# The minimum direct gap of SrTiO3 (cubic perovskite) as a function of shear strain between [110] and [001]: locating a target value

At which shear strain between [110] and [001] does SrTiO3 (cubic perovskite) reach a minimum direct gap of 2.11 eV, within 0.01 eV? We determine this by PBEsol calculations with the unnamed code. The runs can only be carried out at the following settings: 0, +1.12, +2.25 and +3.38 %.

The starting point is +1.12 %, with a result of 2.14 eV. The result lies above the target. Since one run gives no direction, we probe at 0 % and get 2.19 eV. Drawing a straight line through the last two results, we expect the target near +1.8 %. The closest setting we can use is +2.25 %. It gives 2.09 eV. The target of 2.11 eV is enclosed by the results for +1.12 % and +2.25 %, two neighbouring settings, but the tolerance is met by neither. The nearer result belongs to +2.25 % and is 2.09 eV. If one joins the two results by a straight line, it crosses the target at about +1.8 %.